At which share of Br replaced by Cl does the band gap of CrBrO (single layer) come to 1.755 eV, within 0.020 eV? I tried to answer this with PBE+U calculations in SIESTA. The atomic positions and cells had been relaxed with PBEsol before I ran these calculations. I could only run the calculations at 0, 25, 50, 75 and 100 %, so the answer has to come from those settings.

My first run, at 75 %, gives 1.651 eV. The result is too low, and I do not yet know which way to turn. At 25 %, I get 1.462 eV.

Wrong direction. On the other side, at 100 %, the result is 1.765 eV. Since this is within the tolerance, there was no need for another run.